We search 13 crystals of space group P3m1 for one with a bulk modulus of 104 GPa. A deviation of up to 7 GPa is accepted. Each candidate is calculated in turn with PBEsol in VASP 6.6.1. For each candidate, earlier calculations provide the mean nearest-neighbour distance. The table collects these values.

| candidate | mean nearest-neighbour distance (Å) |
|---|---|
| GaB2As3 | 2.125 |
| MgZn2SeS2 | 2.355 |
| MgCdSnS3 | 2.694 |
| ZnCd2SeS2 | 2.445 |
| CaZn3O4 | 1.993 |
| ZnPbAsP | 2.485 |
| HfNbV2N4 | 2.112 |
| CsKSnF6 | 2.200 |
| AlSiCN | 1.850 |
| MgZnBeTe3 | 2.557 |
| AlB2As3 | 2.155 |
| ZrHf3Al2C2 | 2.437 |
| ScAlAs2 | 2.500 |

Within crystals of space group P3m1, crystals with a larger mean nearest-neighbour distance mostly show a lower bulk modulus. This comes from earlier results. It guides which candidate we try.

1. MgZnBeTe3 is the first candidate. It gives a bulk modulus of 47 GPa.
2. This result is too low. A crystal with a smaller mean nearest-neighbour distance is tried next. That is MgZn2SeS2, with a mean nearest-neighbour distance of 2.355 Å. It gives 66 GPa.
3. A linear estimate suggests a mean nearest-neighbour distance of about 1.951 Å. No remaining candidate is closer to this than CaZn3O4, at 1.993 Å. The calculation gives 120 GPa.
4. The last two results define a straight line. That line reaches the target at a mean nearest-neighbour distance of about 2.100 Å. Of the candidates left, HfNbV2N4 is nearest (2.112 Å). It yields 319 GPa.
5. With HfNbV2N4, the value moved the wrong way. The rule of thumb does not hold here. The mean nearest-neighbour distance alone does not decide the result. We continue. Since the result is too high, the next candidate has a larger mean nearest-neighbour distance. It is CsKSnF6, whose mean nearest-neighbour distance is 2.200 Å. The calculation gives 25 GPa.
6. A linear estimate from the last two results points to a mean nearest-neighbour distance of about 2.176 Å. The closest remaining candidate is AlB2As3, with 2.155 Å. Its result is 103 GPa.

This crystal meets the target within the tolerance. No further candidates are needed.